Goal for CsSrBr3 (P1): find the pressure that gives a volume per atom of 41.71 Å³, to within 0.30 Å³. Runs are done in UPET at the PET-OMat-S level. We can set up runs at 0, 1, 2 and 4 GPa and at no other setting.

The first setting tried is 0 GPa, which gives 44.07 Å³. Pressure lowers the volume per atom. With the value too high, that points to 2 GPa as the next setting. Result: 39.82 Å³.

A straight line through the last two runs reaches the target at about 1.1 GPa. The nearest available setting is 1 GPa, which gives 41.57 Å³. Target reached, and the search ends after three runs.